We want a crystal among 9 crystals that contain silicon whose band gap is 2.498 eV to within 0.100 eV. Each candidate is calculated separately with PBEsol+U in SIESTA 5.4.2. From earlier calculations, the candidates have the following mean nearest-neighbour distances:

```
candidate  structure  mean nearest-neighbour distance (Å)
HfSiO4        P2_1/c                                 1.83
Si2N2O        Cmc2_1                                 1.68
Si2GeO6         C222                                 1.64
ZrSi2O6         C222                                 1.66
ZrSiO4        P2_1/c                                 1.83
HfSiO4          Cmmm                                 1.85
SiGeO4        P2_1/c                                 1.80
TiSiO4        P2_1/c                                 1.81
TiSi2O6         C222                                 1.65
```

Earlier calculations on crystals that contain silicon show mean nearest-neighbour distances and band gaps mostly moving in opposite directions: a larger mean nearest-neighbour distance tends to come with a smaller band gap. The search relies on this.

We begin with HfSiO4 (Cmmm). Its band gap comes out as 1.689 eV.

Since the value falls short of the target, we pick SiGeO4, with a smaller mean nearest-neighbour distance of 1.80 Å. Its result is 2.503 eV.

This crystal is the match, and the search concludes.